Target band gap among crystals that contain cadmium

Candidates are taken from 12 crystals that contain cadmium and calculated one by one with VASP at the r2SCAN level, until one has a band gap within 0.1 eV of 0.8 eV.

The formation energy of each candidate is known from earlier calculations:

```
candidate    structure  formation energy (eV/atom)
Zn2Cd9HgS12         Cm                      -0.767
In2CdSiAs4       I-42m                      -0.294
CdHg4Te4Se          P1                      -0.279
In2CdSnO6        P-6m2                      -1.512
MgZnCdO3        Cmc2_1                      -1.913
MgZn2Cd3O6        P31m                      -1.578
NaCdP           P6_3mc                      -0.370
Cd2TeS          Pmn2_1                      -0.654
Mg2ZnCdS2O2         Pm                      -1.653
GaCdB4            Pmmm                       0.494
ZnCd3SeS3          R3m                      -0.810
ZnCdSnO4          Pmma                      -1.638
```

Among crystals that contain cadmium, a higher formation energy has mostly gone with a smaller band gap in earlier results, and the search uses this.

The search starts with NaCdP, which gives 0.5 eV. The value is too low. Cd2TeS, whose formation energy is lower at -0.654 eV/atom, is calculated next and gives 0.8 eV. The crystal sought has been found, after two runs.